## Tuning of the band gap of AlGa6InN8 (Cm) by strain along [100] under uniaxial stress

Sought is the strain along [100] under uniaxial stress at which AlGa6InN8 (Cm) has a band gap of 1.282 eV, within 0.020 eV. Calculations with PBEsol in VASP 6.6.1 are used. The settings available for runs are limited to -3, -1.5, 0, +1.5 and +3 %.

The first run, at 0 %, gives 1.495 eV.

Since the result is too high and one run does not show the direction, +3 % is tried next. The result is 1.271 eV. This result lies within the tolerance of the target value, so no further runs were made.